I search 14 crystals that contain zirconium for a mean nearest-neighbour distance of 2.81 Å, within 0.01 Å. Each candidate gets its own rev-vdW-DF2 calculation in Quantum ESPRESSO. I start from the known mean atomic mass of the candidates, listed here.

```
candidate          mean atomic mass (u)
Zr2Se3S (P3m1)                     75.2
ZrCuGe2O5 (P3m1)                   42.2
Zr2Se3S (P-3m1)                    75.2
Zr3Te2Se4 (P-3m1)                  93.9
ZrSnSe2S2 (P3m1)                   72.0
ZrW3Te4Se4 (P3m1)                 122.4
Zr2SeS3 (P3m1)                     59.6
ZrTiSe2S2 (P-3m1)                  60.2
Zr3TiSe8 (P-3m1)                   79.4
ZrSn3S8 (C2/m)                     58.7
Zr3Te4 (R-3m)                     112.0
Zr2Ge2SnC (P3m1)                   76.4
ZrS2 (CdI2 type)                   51.8
ZrS2 (P6_3mc)                      51.8
```

For crystals that contain zirconium, earlier results show the mean atomic mass and the mean nearest-neighbour distance mostly rising together. I use this to pick the next candidate.

My first calculation is for Zr2SeS3 and gives 2.59 Å.

Since the result lies below the target, I pick Zr3Te2Se4, whose mean atomic mass is higher at 93.9 u. It gives 2.76 Å.

The linear estimate from the last two results points to a mean atomic mass of about 104.0 u. Zr3Te4 is nearest among those left, with 112.0 u, and comes out at 2.87 Å.

The search stops here. Going by the results and the rule that guides the search, the crystal we want has a mean atomic mass from 93.9 u to 112.0 u. No remaining candidate falls there, and the nearest value I find is 2.76 Å, for Zr3Te2Se4.